The aim is to find, among 10 sheets that contain bromine, one with a band gap of 2.06 eV, within 0.10 eV. Candidates are calculated one at a time with PBE in GPAW 26.7.0.

For the candidates, earlier calculations provide the mean nearest-neighbour distance listed here.

| candidate | mean nearest-neighbour distance (Å) |
|---|---|
| WPBr | 2.5226 |
| Ga2PBr | 2.4884 |
| VIBrO | 2.1517 |
| CaBr2 | 2.9289 |
| MgSnBr6 | 2.6638 |
| ZnSiBr6 | 2.4625 |
| V2BrClO2 | 2.1297 |
| BiSbIBr5 | 2.8767 |
| TaInP2Br2 | 2.5599 |
| SnIBr | 3.0950 |

In earlier results for sheets that contain bromine, crystals with a larger mean nearest-neighbour distance mostly show a larger band gap, and the candidates are chosen accordingly. The search begins with Ga2PBr, which gives 0.00 eV. Too low. Next comes BiSbIBr5, whose mean nearest-neighbour distance is larger at 2.8767 Å, and it gives 2.48 eV. Since the result is too high, TaInP2Br2 is chosen for its smaller mean nearest-neighbour distance (2.5599 Å). It gives 0.43 eV. Since the result is too low, MgSnBr6 is chosen for its larger mean nearest-neighbour distance (2.6638 Å). It gives 2.08 eV. The search is complete, since this crystal's result is within the tolerance.